Calculations with PET-MAD-S 1.6 in UPET are used to determine the biaxial strain in the (001) plane at which TaWN2 (Imm2) has a density of 15.53 g/cm³, within 0.01 g/cm³. Runs can be carried out at 0, +0.5, +1 and +1.5 %, and at no other settings.

At 0 %, the initial calculation yields 15.62 g/cm³. It is known that stretching a crystal usually lowers its density. With the current value too high, the search therefore continues at +1 %, where the result is 15.43 g/cm³. A linear estimate based on the last two results gives about +0.47 %. At +0.5 %, the nearest available setting, the value is 15.53 g/cm³. Since the target of 15.53 g/cm³ is met within the tolerance, the search stops here.

In order of execution, the runs are summarized in the table below.

| strain (%) | density (g/cm³) |
|---|---|
| 0 | 15.62 |
| 1 | 15.43 |
| 0.5 | 15.53 |